# Selection of crystals that contain tungsten by formation energy

The question was which of 10 crystals that contain tungsten had a formation energy of -0.6973 eV/atom, within 0.0200 eV/atom. The formation energy was calculated for one candidate at a time with PBE+D3(BJ) in VASP 6.6.1.

The volume per atom of each candidate, known from earlier calculations, was as follows.

```
candidate,volume per atom (Å³)
NbW2MoS8 (Imm2),17.6
ReW3Se4S4 (R3m),18.2
TaReW2S8 (Pmm2),17.3
W2Mo2TeS7 (P3m1),18.1
WMoS4 (Cm),17.3
W3MoSeS7 (P3m1),17.7
WMo2Se3S3 (Cm),18.6
ZrW3Se7S (P3m1),20.5
ReWTe3Se (Pm),23.4
TiWSeS3 (P3m1),18.4
```

The choice of candidates followed earlier results for crystals that contain tungsten, in which a larger volume per atom mostly came with a higher formation energy. ReWTe3Se was calculated first. Its formation energy was -0.0902 eV/atom. The result was too high, so a crystal with a smaller volume per atom was taken next: WMo2Se3S3, whose volume per atom is 18.6 Å³. It gave -0.8150 eV/atom. Since the value fell short of the target, the next candidate was ZrW3Se7S, with a larger volume per atom of 20.5 Å³. Its result was -0.6965 eV/atom. As this crystal met the target of -0.6973 eV/atom, it was taken as the result of the search.